This memo describes a search for the isotropic strain at which SnTe (rock salt) has a shortest interatomic distance of 3.146 Å, within 0.003 Å. Each run is a calculation with r2SCAN in the unnamed plane-wave code. Calculations can be run only at the following settings: -2, -1.5, -1, -0.5 and 0 %.

Starting at −2 %, the calculation gives 3.121 Å.

With the result too low, the choice of the next setting follows from the fact that stretching the lattice lengthens the bonds. Running −1.5 % gives 3.137 Å.

The straight line through the last two points crosses the target at about −1.22 %. Running at −1 %, the closest available setting, gives 3.153 Å.

The target of 3.146 Å falls between the results of neighbouring settings −1.5 % and −1 %. Neither of these is within the tolerance, and there is no setting in between, so the search stops here. The closer of the two is −1 %, with 3.153 Å. On a straight line between the two results, 3.146 Å would be reached at about −1.22 %.